## Searching crystals of space group Pm that contain sulfur for a target Debye temperature

Using SevenNet-l3i5 in SevenNet, we calculate the Debye temperature of 13 crystals of space group Pm that contain sulfur one at a time until we find one that reaches 180.0 K within 6.0 K.

From earlier calculations we already know the mean nearest-neighbour distance of each candidate, as listed in the following table.

<table>
<tr><th>candidate</th><th>mean nearest-neighbour distance (Å)</th></tr>
<tr><td>Fe2Te3S</td><td>2.3858</td></tr>
<tr><td>Zn2Cd2Se3S</td><td>2.4849</td></tr>
<tr><td>Zn2Hg2Se3S</td><td>2.4935</td></tr>
<tr><td>Fe2TeS3</td><td>2.2769</td></tr>
<tr><td>Zn2Pb2Se3S</td><td>2.5497</td></tr>
<tr><td>SrPbS2O6</td><td>1.7693</td></tr>
<tr><td>La8SeS7O4</td><td>2.5894</td></tr>
<tr><td>Zn4TeSeS2</td><td>2.4282</td></tr>
<tr><td>In2Ag2S3O</td><td>2.3427</td></tr>
<tr><td>ZnCd3Te2SeS</td><td>2.6013</td></tr>
<tr><td>Ge3SnTe2S2</td><td>2.6342</td></tr>
<tr><td>Zn6Be2TeSeS6</td><td>2.3218</td></tr>
<tr><td>ZnCd5Se5S</td><td>2.5976</td></tr>
</table>

Since earlier results for crystals of space group Pm that contain sulfur mostly pair a larger mean nearest-neighbour distance with a lower Debye temperature, we can use the mean nearest-neighbour distance to steer the search among these candidates.

Our first choice is Zn2Pb2Se3S, for which we obtain 160.8 K.

As the last result is too low, we pick Zn2Cd2Se3S, whose mean nearest-neighbour distance of 2.4849 Å is smaller, and find 206.0 K.

By a linear estimate from the last two results, the target should lie at a mean nearest-neighbour distance of about 2.5222 Å. The candidate left that comes nearest is Zn2Hg2Se3S, with 2.4935 Å, and its result is 180.6 K.

That falls within the tolerance, so the search ends here with this crystal after three runs.